Using PBEsol calculations in the unnamed code, one crystal at a time, we look among 12 films with (100) faces that contain silicon for a work function of 3.814 eV, within 0.070 eV.

We start from what earlier calculations have already established, namely the mean nearest-neighbour distance of each candidate, given in the table that follows.

```
candidate,crystal structure,film,mean nearest-neighbour distance (Å)
CoIrSiGe(100),P2_1,13.8 Å,2.327
ZrHfSi2(100),Pmn2_1,3.8 Å,2.555
ZrTiSi2Ge2(100),C2,8.7 Å,2.571
ThGaSi(100),I-4m2,6.2 Å,2.644
Si2GeSnC2(100),Imm2,9.3 Å,2.009
Mg2SiSnN4(100),I-4,7.1 Å,1.855
LaSi2(100),I4_1/amd,4.3 Å,2.555
ThRh2Si2(100),I4/mmm,6.1 Å,2.497
LaCoSi(100),P4/nmm,8.0 Å,2.437
Co2Si(100),Pnma,4.8 Å,2.271
HfTiSi3Ge(100),C2,6.4 Å,2.577
NbSiAs(100),P4/nmm,10.4 Å,2.564
```

For films with (100) faces that contain silicon, earlier results indicate that mean nearest-neighbour distance and work function mostly run against each other. A larger mean nearest-neighbour distance tends to mean a smaller value of work function, and we let this steer the search. The search opens with Co2Si(100), whose work function is 4.689 eV. Since the result is too high, we choose HfTiSi3Ge(100), whose mean nearest-neighbour distance of 2.577 Å is larger. The calculation gives 4.171 eV. This is too high, so we turn to a crystal with a larger mean nearest-neighbour distance: ThGaSi(100), whose mean nearest-neighbour distance is 2.644 Å. It gives 3.845 eV. We have therefore found the crystal we were looking for, after three runs in total.